# Tuning the mean nearest-neighbour distance of Sn9Pb (C2) by pressure

Task: find the pressure at which Sn9Pb (C2) has a mean nearest-neighbour distance of 2.9600 Å (tolerance 0.0030 Å). Calculations are run with PBEsol in the unnamed code. Calculations can be carried out at 0, 1, 2 and 4 GPa and at no other settings.

At 0 GPa, 3.0181 Å is obtained. The value so far is too high. Since pressure usually brings the atoms closer together, the next setting was taken on the side this indicates: 2 GPa, which gave 2.9870 Å. By a straight line through the two latest results, the target lies at about 3.7 GPa. The run at 4 GPa, nearest to it, gives 2.9601 Å. The value is within the tolerance, and the search was stopped here, after three runs.

The runs are summarised in the following table, in order of execution.

\begin{tabular}{lr}
\hline
pressure (GPa) & mean nearest-neighbour distance (Å) \\
\hline
0 & 3.0181 \\
2 & 2.9870 \\
4 & 2.9601 \\
\hline
\end{tabular}